**Looking through crystals that contain potassium for the right minimum direct gap**

The question was which of these 10 crystals that contain potassium reaches a minimum direct gap of 5.878 eV, give or take 0.200 eV. I worked through them one by one with PBE0 in the unnamed plane-wave code. The atomic positions and cells were taken from a prior PBEsol relaxation. These are the candidates, each with its known mean atomic mass:

| candidate | mean atomic mass (u) |
|---|---|
| KNa2Cl3 (Immm) | 31.90 |
| KIn2Cl3 (Immm) | 62.51 |
| KLaTi2O6 (Amm2) | 36.97 |
| KScZr2O6 (Amm2) | 36.25 |
| KLaTi2O6 (I-42m) | 36.97 |
| KLaZr2O6 (Amm2) | 45.64 |
| KAg2Cl3 (Immm) | 60.20 |
| K2BiSbTe4 (C2/m) | 114.92 |
| KCd4P3 (R-3m) | 72.71 |
| KLaSn2O6 (P4/mmm) | 51.14 |

Among crystals that contain potassium, a higher mean atomic mass has mostly gone with a smaller minimum direct gap in earlier results. I let that steer which candidate to try.

1. The first crystal I calculated was KNa2Cl3, which gave 7.124 eV.
2. The result exceeded the target, and a candidate with a higher mean atomic mass was chosen, KLaSn2O6 at 51.14 u. This gave 4.445 eV.
3. Too low. Next I took KScZr2O6, whose mean atomic mass is lower (36.25 u), and got 6.400 eV.
4. That was too high. I tried KLaZr2O6 next, with a mean atomic mass of 45.64 u, which is higher, and found 5.885 eV.

So this one fits, and I did not need to look further.